Which of 12 crystals that contain gallium has a formation energy of -1.9090 eV/atom, within 0.0600 eV/atom? We calculate the formation energy one candidate at a time with PBEsol in VASP 6.6.1. We already have the volume per atom for all candidates from earlier calculations. Here they are:

```
candidate           volume per atom (Å³)
Al3GaSbAs3 (Pmm2)                 24.390
Y2GaInN4 (P4/mmm)                 13.008
Rb2GaAuCl6 (Fm-3m)                25.366
ScGa2In3N6 (Cm)                   13.860
AlGa2InSb3As (Cm)                 28.561
Ga2O3 (R3m)                       10.279
V2GaInO8 (P2)                     10.330
Y3Ga4N7 (C2/m)                    11.860
Al2Ga3SbAs4 (R3m)                 23.940
Al5GaAs2N4 (P31m)                 14.002
GaIn3Cu4O8 (C2/m)                 12.998
Al5GaAs2P4 (Cm)                   21.196
```

Past results for crystals that contain gallium point the way: a larger volume per atom has mostly come with a higher formation energy, and the choice follows from that.

We start with Rb2GaAuCl6, which gives a formation energy of -1.2551 eV/atom.

The result is too high, so the next volume per atom should be smaller. Al5GaAs2N4 has 14.002 Å³. It gives -0.7153 eV/atom.

This time the rule of thumb did not hold: Al5GaAs2N4 took us further from the target. So the volume per atom is not all that matters here. The search goes on. Being too high, this points towards a smaller volume per atom. The candidate Ga2O3, with a volume per atom of 10.279 Å³, gives -1.8950 eV/atom.

So this is the one, and no further candidates need checking.